### Screening of films that contain antimony for a given ionisation energy

Calculations with revPBE in SIESTA were used to find which of 8 films that contain antimony has an ionisation energy of 4.596 eV, within 0.020 eV. We calculated one candidate at a time. Structural relaxation was carried out earlier with a separate method, PBE. Previous calculations give the band gap of all candidates. They are summarised in the table that follows.

```
candidate          crystal structure   film  band gap (eV)
Ga3Sb2As(11-20)                 P3m1  8.6 Å          0.838
Ga2SbAs(11-20)                   R3m  6.3 Å          0.236
Ga5Sb4As(100)                  I-4m2  8.7 Å          0.570
AlGa2Sb2As(11-20)               P3m1  4.3 Å          1.474
BaCd2BiSb(11-20)                P3m1  7.4 Å          0.451
Al4SbAsP2(11-20)                 R3m  4.1 Å          1.970
Al4InSb5(11-20)                  R3m  8.9 Å          0.867
AlGaIn2Sb4(11-20)                R3m  4.6 Å          1.276
```

Among films that contain antimony, a larger band gap mostly goes with a higher ionisation energy, according to earlier results. We use this to guide the search. Ga3Sb2As(11-20) was calculated first and gave an ionisation energy of 4.495 eV. The value was too low. The next candidate, Al4InSb5(11-20), has a larger band gap of 0.867 eV, and it gave 4.590 eV. It is therefore the crystal that was looked for. The search required two runs.